Determination of the biaxial strain in the (001) plane at which Sc3RuC4 (Immm) attains a target mean nearest-neighbour distance

The biaxial strain in the (001) plane at which the mean nearest-neighbour distance of Sc3RuC4 (Immm) reaches 1.8666 Å, within 0.0010 Å, was sought by calculations at the PBEsol level with the unnamed code. No runs can be carried out except at -3, -2, -1 and 0 %.

At 0 %, a value of 1.8711 Å was obtained in the first run.

So far the result is too high. It is known that stretching a crystal usually moves its atoms apart. Accordingly, -1 % is chosen as the next setting, and 1.8667 Å is obtained.

The tolerance is met, and the search is concluded with two runs in total.